Using PBEsol+D3(BJ) in GPAW, we went through 11 crystals that contain zinc one candidate at a time, looking for one with a band gap of 3.2 eV, within 0.1 eV. Structural relaxation was carried out separately, with LDA, ahead of these calculations. We start from the mean atomic mass, known in advance for all candidates:

| candidate | mean atomic mass (u) |
|---|---|
| MgZnO2 (R-3m) | 30.4 |
| MgZn2S3 (Imm2) | 41.9 |
| Mg2ZnO3 (P2_1/m) | 27.0 |
| ZnCuO2 (P-4m2) | 40.2 |
| Li2Zn3Te4 (P-43m) | 80.0 |
| MgZn2S3 (Cm) | 41.9 |
| NaLiZn3Te4 (P-43m) | 81.8 |
| MgZn2S3 (Cc) | 41.9 |
| NaLiZn3Te4 (F-43m) | 81.8 |
| CaZnSi2O6 (C2/c) | 25.8 |
| Na2Zn3Te4 (P-43m) | 83.6 |

For crystals that contain zinc, earlier results indicate that the band gap is mostly smaller where the mean atomic mass is higher. We rely on this when choosing candidates.

1. Calculating CaZnSi2O6 first, we find a band gap of 4.3 eV.
2. To bring the result down, we pick a crystal with a higher mean atomic mass, namely MgZn2S3 (Imm2) (41.9 u), and obtain 2.5 eV.
3. Following a straight line through the previous two results, the target lies at a mean atomic mass of about 35.6 u. We therefore take ZnCuO2, whose mean atomic mass of 40.2 u is closest among the rest, and obtain 0.0 eV.
4. ZnCuO2 does not follow the rule of thumb: its result lies further from the target, so the mean atomic mass is not the whole story. The search continues. Since the value is too low, the next candidate should have a lower mean atomic mass. We chose Mg2ZnO3, with 27.0 u, and found 3.2 eV.

This is within the tolerance of the target value, so this crystal is the one we were looking for, found after four runs.